At which biaxial strain in the (100) plane does the mean nearest-neighbour distance of Cr2WMoN4 (Cm) reach 2.0662 Å, within 0.0020 Å? Calculations with PET-OMat-S in UPET are used to find out. Only the settings -2.4, -1.2, 0 and +2.4 % can be computed.

The first run, at +2.4 %, gives 2.0907 Å. So far the result is too high. It is known that stretching a crystal usually moves its atoms apart. The search therefore moves to -1.2 %, which gives 2.0661 Å. This is within the tolerance, and the search ends.